## Determination of the pressure at which Ti2TaNbN4 (P2/m) attains a specified mean nearest-neighbour distance

The task is to find the pressure at which Ti2TaNbN4 (P2/m) has a mean nearest-neighbour distance of 2.117 Å, to within 0.002 Å. The answer is sought through PET-OMAD-S calculations in UPET. Calculations are available at the following settings only: 0, 4, 8 and 12 GPa.

Starting at 0 GPa, one obtains 2.128 Å.

The value so far is too high. Since pressure usually brings the atoms closer together, the next setting is 4 GPa, which gives 2.117 Å. This falls within the tolerance of the target, so the search ends.